This memo tracks a search on Ba2MnFeO6 (P4/mmm). The biaxial strain in the (001) plane is varied until the volume per atom is 11.83 Å³ within 0.03 Å³. All runs use PBEsol in the unnamed plane-wave code. We can run at 0, +1, +2 and +3 % and at no other setting.

The first run is at 0 %. It gives 11.74 Å³. The value so far is too low. Since stretching a crystal usually gives it more volume, the next setting is +1 %. It gives 11.89 Å³. No available setting hits the target. 11.83 Å³ lies between the results of the adjacent settings 0 % and +1 %, and both are outside the tolerance. The nearer one is +1 %, at 11.89 Å³. A linear estimate places the target at about +0.6 %.